### Screening crystals of space group R-3m for a target minimum direct gap

Here the question is which crystal among 10 crystals of space group R-3m reaches a minimum direct gap of 4.798 eV, within 0.100 eV. We calculate the minimum direct gap candidate by candidate with rSCAN in GPAW. The crystal structures used here had been relaxed beforehand with r2SCAN.

For each candidate we already know the mean atomic mass, as listed below.

```
candidate  mean atomic mass (u)
MgZnO2                     30.4
KScS2                      37.0
ScInS2                     56.0
NaScS2                     33.0
KBiTe2                    125.8
NaN3                       16.3
Pb2SeS                    131.4
CsBiTe2                   149.3
NaBiF4                     51.3
LiBiTe2                   117.8
```

Earlier results for crystals of space group R-3m show that those with a higher mean atomic mass mostly have a smaller minimum direct gap, and we use this to guide the choice of candidates.

We begin the search with Pb2SeS, obtaining a minimum direct gap of 0.615 eV. Because the value is below the target, we look for a lower mean atomic mass and take NaN3 (16.3 u). Its result is 4.836 eV. At 4.836 eV, the result for NaN3 meets the target of 4.798 eV, and the search is complete after two runs.